## InAs (zinc blende): locating a target transverse speed of sound as a function of share of As replaced by Bi

The share of As replaced by Bi at which the transverse speed of sound of InAs (zinc blende) reaches 2.3 km/s, within 0.1 km/s, is determined from r2SCAN calculations performed with the unnamed plane-wave code. Only the settings 0, 25, 50, 75 and 100 % were accessible to the calculations.

An initial run at 75 % yields 1.6 km/s.
A value below the target is obtained, so a second point is required to establish the trend. At 25 %, 2.0 km/s results.
Since the target has not yet been reached, the setting is moved further in the same direction to 0 %, where 2.3 km/s is obtained.
The target of 2.3 km/s is thus met within the tolerance, and no further runs were required.